I want the biaxial strain in the (001) plane at which the density of Hg6Te3SeS2 (Cm) reaches 8.036 g/cm³, within 0.010 g/cm³. I calculate it with LDA in VASP. I have no settings other than -2, -1, 0, +1 and +2 % to work with.

I begin with 0 % and get 8.101 g/cm³. So far the result is too high. I know that stretching a crystal usually lowers its density. That points to +1 %, and there I got 8.041 g/cm³. This is close enough to 8.036 g/cm³. The search ends after two runs.